Using the unnamed code with r2SCAN+rVV10, we calculate the defect formation energy of 11 point defects in crystals that contain nitrogen one at a time until one comes within 0.30 eV of -2.67 eV. For reference, the following table lists the outward shift of the neighbours of each candidate, taken from earlier calculations.

```json
[
  {"candidate": "NbMoN2", "crystal structure": "P-6m2", "defect": "Mo-on-Nb antisite, cell of 36 atoms", "mean outward shift of neighbours (Å)": 0.0},
  {"candidate": "AlIn3N4", "crystal structure": "P-43m", "defect": "Al-on-In antisite, cell of 32 atoms", "mean outward shift of neighbours (Å)": -0.2},
  {"candidate": "Sc3Ga2InN6", "crystal structure": "Cm", "defect": "Sc-on-Ga antisite (site 1 of 2), cell of 24 atoms", "mean outward shift of neighbours (Å)": 0.0},
  {"candidate": "Ge2SiN4", "crystal structure": "R3m", "defect": "N vacancy (site 3 of 4), cell of 27 atoms", "mean outward shift of neighbours (Å)": 0.0},
  {"candidate": "Zr4HfC2N3", "crystal structure": "R3m", "defect": "Zr vacancy (site 1 of 4), cell of 29 atoms", "mean outward shift of neighbours (Å)": 0.1},
  {"candidate": "B6PN5", "crystal structure": "P31m", "defect": "B vacancy (next to 3 N), cell of 35 atoms", "mean outward shift of neighbours (Å)": 0.3},
  {"candidate": "ZrTiN2", "crystal structure": "P4/mmm", "defect": "N vacancy (next to 2 Ti and 4 Zr), cell of 31 atoms", "mean outward shift of neighbours (Å)": 0.0},
  {"candidate": "Ga3In2N5", "crystal structure": "R3m", "defect": "N vacancy (site 5 of 5), cell of 29 atoms", "mean outward shift of neighbours (Å)": 0.0},
  {"candidate": "Ta5NbN6", "crystal structure": "Pm", "defect": "Nb-on-Ta antisite (site 5 of 5), cell of 24 atoms", "mean outward shift of neighbours (Å)": 0.0},
  {"candidate": "Sc3Al3GaIn4BN12", "crystal structure": "P3", "defect": "N vacancy (site 1 of 8), cell of 23 atoms", "mean outward shift of neighbours (Å)": 0.5},
  {"candidate": "Si3N4", "crystal structure": "P6_3/m", "defect": "Si vacancy, cell of 41 atoms", "mean outward shift of neighbours (Å)": 0.1}
]
```

The choice is guided by earlier results for point defects in crystals that contain nitrogen: those whose outward shift of the neighbours is larger mostly have a defect formation energy that is higher.

1. Starting with the Mo-on-Nb antisite in NbMoN2, the calculation gives 1.61 eV.
2. The last result is too high, which points to a crystal with a smaller outward shift of the neighbours. For the Al-on-In antisite in AlIn3N4, with -0.2 Å, we get -2.67 eV.

That makes it the crystal the search was after, and it ends after two runs.